### Target lattice parameter c of ZrHf3O8 (Cmmm): determination of the pressure

Target: a lattice parameter c of 3.582 Å for ZrHf3O8 (Cmmm), within 0.002 Å, set by pressure. Runs use MACE-MPA-0 in MACE. Runs can be performed at 0, 2.5, 5 and 7.5 GPa and at no other setting.

The first run, at 2.5 GPa, gives 3.593 Å. The value so far is too high. Since pressure usually shortens the lattice parameters, the next setting is 5 GPa, which gives 3.582 Å. This meets the target within the tolerance, and no further runs are needed.